Using Quantum ESPRESSO and PBEsol, we sought the share of Cl replaced by Br at which the refractive index of LiCl (rock salt) comes to 1.75, with a tolerance of 0.01. We can run at 0, 25, 50, 75 and 100 % and at no other setting.

At 50 %, the starting value is 1.82.

This exceeds the target, but a single run cannot show the direction. At 0 %, the second run yields 1.75.

That is within tolerance, so no further run is needed. The search took two runs.